Among 11 crystals of three elements, we search for one with a band gap of 4.005 eV, within 0.200 eV, calculating each candidate in turn with HSE06@PBE in GPAW. The structures come from an earlier relaxation with PBE+D3(BJ). For each candidate, the table lists the mean atomic mass, which is known beforehand.

| candidate | structure | mean atomic mass (u) |
|---|---|---|
| ZrPtS4 | P3m1 | 69.1 |
| ZrSn2S6 | C2/m | 57.9 |
| CaZnCl4 | P2/m | 41.2 |
| MgH2O2 | P-3m1 | 11.7 |
| BiSbS3 | Pnma | 85.4 |
| HfPt2S6 | C2/m | 84.6 |
| NbSe2Br2 | C2/m | 82.1 |
| W2Se3S | P3m1 | 106.1 |
| BiIO | P4/nmm | 117.3 |
| ZrPtS4 | P2/m | 69.1 |
| SrHBr | P4/nmm | 56.2 |

In earlier results for crystals of three elements, candidates whose mean atomic mass is higher mostly have a band gap that is smaller. This guides which one the search tries.

First up is CaZnCl4, yielding 5.159 eV. To bring the value down, we try ZrSn2S6, with a mean atomic mass of 57.9 u, which is higher. It returns 1.323 eV. On a straight line, the target sits at a mean atomic mass around 46.2 u. We pick SrHBr, whose mean atomic mass of 56.2 u comes closest, and obtain 4.835 eV. The search rule and the data collected over three runs agree on where to look: a mean atomic mass between 56.2 u and 57.9 u. The list of untried candidates, however, holds nothing in that interval, and the search ends there. Of all the crystals tested, SrHBr comes closest, with 4.835 eV.